**Finding the biaxial strain in the (001) plane that gives SnS (rock salt) a desired density**

The question here is at which biaxial strain in the (001) plane the density of SnS (rock salt) reaches 5.188 g/cm³, within 0.010 g/cm³. Calculations with PBEsol in SIESTA 5.4.2 are used to answer it. Calculations are available only at the following settings: -1, 0, +1 and +2 %.

The first run, at -1 %, gives 5.284 g/cm³.

With the result too high, we can rely on a simple physical fact: stretching a crystal usually lowers its density. The setting that this suggests next is 0 %, and it gives 5.187 g/cm³.

Since this agrees with 5.188 g/cm³ within the tolerance, the search is complete after two runs.